The minimum direct gap of Sc2Hg3Sb4 (P-43m) as a function of strain along [110] under uniaxial stress: locating a target value

At which strain along [110] under uniaxial stress does Sc2Hg3Sb4 (P-43m) reach a minimum direct gap of 0.462 eV, within 0.005 eV? We determine this by PBEsol calculations with VASP. Each run must use one of the settings 0, +1.2, +2.4 and +3.6 %. Other settings are not available.

At 0 %, the first calculation gives 0.564 eV. Because the opening run was made at an extreme setting and already gave a value that is too high, the search can only move in one direction. We continue with +2.4 %, which yields 0.506 eV. From a linear estimate through the two most recent runs, the target should lie at about +4.2 %. The next run is at +3.6 %, the nearest available setting, and gives 0.464 eV. That meets the target of 0.462 eV: at +3.6 % the result is 0.464 eV. The search took three runs.